Among 9 crystals of space group P6/mmm that contain gallium, we look for one with an elastic constant C12 of 40 GPa, to within 2 GPa. Each candidate is calculated in turn with PET-OMat-S, using UPET. The following table lists the mean nearest-neighbour distance for each candidate, taken from earlier calculations.

```
candidate     mean nearest-neighbour distance (Å)
MgGa6Co6                                   2.5050
CaTiGa4                                    2.6961
LaYGa4Rh6                                  2.6335
LaTiGa4                                    2.7226
BaTiGa4                                    2.7474
La2Al3Ga3Pd4                               2.7423
TbYGa4                                     2.6872
HfMn6Ga6                                   2.5638
YGa2                                       2.6853
```

Earlier results for crystals of space group P6/mmm that contain gallium show that those with a larger mean nearest-neighbour distance mostly have a lower elastic constant C12, and this guides the choice. We start with MgGa6Co6, which gives 132 GPa. The result exceeds the target. Next comes La2Al3Ga3Pd4, with a larger mean nearest-neighbour distance of 2.7423 Å, and it gives 67 GPa. Too high. The next candidate, BaTiGa4, has a larger mean nearest-neighbour distance of 2.7474 Å and gives 35 GPa. After three runs, the search ends without a match. Going by the results so far and the rule we used to guide the search, the crystal we want should have a mean nearest-neighbour distance between 2.7423 Å and 2.7474 Å. None of the untried candidates lies in that interval. The closest result was that of BaTiGa4, at 35 GPa.